**Locating a target effective electron mass among crystals of space group P2_1/m**

The search concerns 9 crystals of space group P2_1/m, of which one with an effective electron mass of 0.29 mₑ (within 0.01 mₑ) is wanted. Each effective electron mass is calculated separately with PBE in VASP. The band gap of each candidate is known from earlier calculations and is listed below.

```
candidate    band gap (eV)
BaSrZn2N2F2            1.4
Mg2Ga2O5               2.5
HfSiGeN4               2.2
TlGeI3                 1.9
SiGeSnN4               1.5
Li4H3IO3               4.4
LaScO3                 3.9
Li4H3ClO3              4.7
Li4H3BrO3              4.6
```

For crystals of space group P2_1/m, a larger band gap has mostly been found together with a larger effective electron mass. The next candidate is chosen on this basis.

For Li4H3BrO3, taken first, the effective electron mass is found to be 0.55 mₑ. As the value is too high, HfSiGeN4 is calculated next, its band gap being smaller at 2.2 eV. The result is 0.45 mₑ. Too high a value is obtained, so the search moves to a smaller band gap. For BaSrZn2N2F2, with 1.4 eV, the result is 0.29 mₑ. With this result, the search is concluded. This crystal meets the target.